## Which of the films with (010) faces that contain sulfur has the wanted electron affinity?

The question is which of 12 films with (010) faces that contain sulfur has an electron affinity of 2.75 eV, within 0.07 eV. It is answered by calculating the electron affinity of the candidates one by one, with PBE in VASP 6.6.1. The mean nearest-neighbour distance of each candidate is known from earlier calculations and is listed in the following table.

| candidate | crystal structure | film | mean nearest-neighbour distance (Å) |
|---|---|---|---|
| ZnCdHg2S4(010) | Cm | 4.1 Å | 2.388 |
| Zn3TeSeS(010) | Cm | 8.2 Å | 2.390 |
| HfTiS4(010) | Pc | 11.9 Å | 2.398 |
| BaSeS(010) | Cc | 7.4 Å | 2.581 |
| InCuSeS(010) | Cc | 8.1 Å | 2.361 |
| La4S5O(010) | Cm | 6.4 Å | 2.614 |
| AgBiS(010) | Pnma | 6.6 Å | 2.474 |
| NaBiS2(010) | Fdd2 | 8.8 Å | 2.675 |
| GaCuSeS(010) | Cc | 7.8 Å | 2.293 |
| Zn2SeS(010) | Pmc2_1 | 13.7 Å | 2.376 |
| ZnCd2Te2S(010) | Cm | 4.4 Å | 2.474 |
| SbAsTe2S(010) | C2/m | 4.0 Å | 2.501 |

Among films with (010) faces that contain sulfur, a larger mean nearest-neighbour distance has mostly been found together with a smaller electron affinity in earlier results. The search is guided by this rule.

First, ZnCdHg2S4(010) is calculated, and a value of 4.13 eV is found.

This result is too high, so a crystal with a larger mean nearest-neighbour distance is chosen next: BaSeS(010), whose mean nearest-neighbour distance is 2.581 Å. It gives 2.72 eV.

With this crystal the target is reached, so no further candidates need to be calculated.